The question is at which biaxial strain in the (0001) plane the strain normal to the plane of Ru6WMo (P-6m2) comes to -0.7 %, within 0.1 %. The runs use PET-OMat-S in UPET. Only the settings -2, -1, +1 and +2 % can be computed.

Start at +2 %. The run gives -1.4 %.

Result so far: too low. From physics, a crystal that is stretched in a plane usually gets thinner across it. The search therefore continues with +1 %, which gives -0.7 %.

This matches -0.7 % within the tolerance. The search stops after two runs.